For Mg2Sn (antifluorite), the pressure that gives a mean nearest-neighbour distance of 2.8614 Å within 0.0050 Å is determined with SCAN, using VASP 6.6.1. Only the settings 0, 1.5, 3, 4.5 and 6 GPa are available for runs.

The search is started at 4.5 GPa, where 2.8467 Å is obtained. Because pressure usually brings the atoms closer together, and the value so far is too low, the search was moved to 3 GPa. A value of 2.8701 Å was found. No setting gives a result within the tolerance. The target of 2.8614 Å lies between the results for the neighbouring settings 3 GPa and 4.5 GPa, but neither is close enough. The closest is 3 GPa, with 2.8701 Å. A straight line between the two results reaches 2.8614 Å at about 3.6 GPa.